# Screening surface energies of films with (10-10) faces

Using PET-MAD-S 1.6 in UPET 0.3.1, candidates from 8 films with (10-10) faces are calculated one after the other until one has a surface energy within 0.100 J/m² of 0.747 J/m². Previous calculations give these mean nearest-neighbour distances for the candidates.

| candidate | crystal structure | film | mean nearest-neighbour distance (Å) |
|---|---|---|---|
| WN(10-10) | wurtzite | 10.0 Å | 1.9871 |
| CuAuSn2(10-10) | P-3m1 | 11.2 Å | 2.6585 |
| Ga6SbAs5(10-10) | P31m | 18.2 Å | 2.4585 |
| Cd3TeSe2(10-10) | P6_3mc | 11.4 Å | 2.6516 |
| NbSiC2(10-10) | P6_3mc | 11.0 Å | 1.9138 |
| NiS(10-10) | NiAs type | 5.9 Å | 2.2994 |
| Hf2TiC3(10-10) | P-3m1 | 5.6 Å | 2.0729 |
| WB2(10-10) | P6_3/mmc | 7.6 Å | 1.8817 |

For films with (10-10) faces, past results show a larger mean nearest-neighbour distance usually together with a lower surface energy. Candidates are picked accordingly.

The search starts with Hf2TiC3(10-10), whose surface energy comes out at 3.924 J/m².

With the value too high, CuAuSn2(10-10) comes next for its larger mean nearest-neighbour distance of 2.6585 Å, and it gives 0.802 J/m².

The search ends with CuAuSn2(10-10), which gives 0.802 J/m², close enough to 0.747 J/m².